Among 15 films that contain oxygen, we seek one with a band gap of 1.54 eV to within 0.10 eV, calculating the band gap with PBEsol in GPAW for one candidate at a time.

The mean nearest-neighbour distance of each candidate, known from earlier calculations, is listed below.

```
candidate	crystal structure	film	mean nearest-neighbour distance (Å)
ZrHfO4(001)	P2_1/c	5.4 Å	1.96
LaTaSi2O8(100)	I-4m2	6.9 Å	1.74
GeO2(001)	rutile	5.8 Å	1.81
BaO2(001)	I4/mmm	16.9 Å	1.87
Ge3Sn3S2O10(100)	–	10 Å, S at the surface	1.99
TiO2(001)	I4_1/amd	9.6 Å	1.93
HfSnO4(100)	Cmmm	13.6 Å	2.03
SnSiO4(110)	C222_1	10.2 Å	1.70
Y2Si2O7(110)	C2/m	5.4 Å	1.74
Ge3Sn3S4O8(010)	–	7 Å, S at the surface	1.98
CaSO4(110)	F-43m	12.0 Å	1.61
MgZn3O4(010)	Amm2	3.9 Å	1.90
TiNbO4(100)	–	10 Å, O at the surface	1.91
ZnSnO3(0001)	R-3	4.7 Å	1.93
Ta2O5(110)	C2/c	9.1 Å	1.89
```

For films that contain oxygen, earlier data suggest that the band gap is mostly smaller where the mean nearest-neighbour distance is larger, which is used to direct the search. The first candidate, GeO2(001), gives a band gap of 2.27 eV. The result is above the target, so BaO2(001), with a larger mean nearest-neighbour distance of 1.87 Å, is calculated next and gives 2.07 eV. A linear estimate from the last two results suggests that the target corresponds to a mean nearest-neighbour distance near 2.03 Å. The nearest remaining candidate is HfSnO4(100), with 2.03 Å, which yields 1.49 eV. After three runs, HfSnO4(100) is found to give 1.49 eV, within tolerance of the target.